How the biaxial strain in the (100) plane can bring MgGeP2 (I-42d) to a wanted mean nearest-neighbour distance

Using GPAW 26.7.0 with LDA, runs at several settings were made to find the biaxial strain in the (100) plane at which the mean nearest-neighbour distance of MgGeP2 (I-42d) is 2.379 Å, within 0.001 Å. Only the settings -2, -1, 0, +1 and +2 % were available for the runs.

At 0 %, the first calculation gives 2.367 Å. Physics gives a clear hint here: stretching a crystal usually moves its atoms apart. With the value too low, the next setting to try was +1 %, and it produced 2.373 Å. Drawing a straight line through the last two results, the target would be reached at about +2.0 %. The closest setting available is +2 %, and it gives 2.378 Å. This is close enough to the target of 2.379 Å, so the search ended after three runs.